**Minimum direct gap of GeSnSeS (Pm) as a function of biaxial strain in the (001) plane**

The task is to locate the biaxial strain in the (001) plane for which the minimum direct gap of GeSnSeS (Pm) equals 0.9 eV, with a tolerance of 0.1 eV. All runs use GLLB-SC in GPAW 26.7.0. The geometries come from an earlier relaxation with rev-vdW-DF2. Runs can be carried out at -2, -1, 0, +1 and +2 %, and at no other settings.

The search begins at -1 %, where the result is 1.1 eV. A second run at 0 % serves to find the direction, as the first value is too high. This run yields 1.4 eV. The last two runs, joined by a straight line, point to roughly -1.7 %. Since -2 % is the nearest setting available, it is calculated next and gives 0.8 eV. The result is close enough to the target value of 0.9 eV, so the search ends after three runs.